Among 10 crystals that contain aluminium, one with a formation energy of −0.1895 eV/atom, within 0.0400 eV/atom, is sought. Each candidate gets its own PBE calculation in VASP.

From earlier calculations, mean nearest-neighbour distance for each candidate is as follows.

\begin{tabular}{lrr}
\hline
candidate & structure & mean nearest-neighbour distance (Å) \\
\hline
LaY3Al8 & C2/m & 2.94 \\
Al3PtRhRu & P4mm & 2.59 \\
Al5GaAs5P & Pm & 2.45 \\
MnAl4Cu & I422 & 2.51 \\
ScAlO3 & R3 & 1.95 \\
Al4BiSb3 & P-4m2 & 2.71 \\
AlN & rock salt & 2.03 \\
Al3InSb4 & Pmm2 & 2.72 \\
Al2Ga5InP8 & Cm & 2.39 \\
Al3PtRh2 & Cmmm & 2.62 \\
\hline
\end{tabular}

The choice follows earlier results for crystals that contain aluminium: those with a larger mean nearest-neighbour distance mostly have a higher formation energy as well. AlN is calculated first and gives −1.2409 eV/atom. Since the value is too low, Al2Ga5InP8 is tried next for its larger mean nearest-neighbour distance of 2.39 Å. It gives −0.4294 eV/atom. Linear estimate from the last two results: a mean nearest-neighbour distance of about 2.50 Å. Next is MnAl4Cu (2.51 Å), the closest left, with −0.1908 eV/atom. Found after three runs: this crystal is within the tolerance of the target value.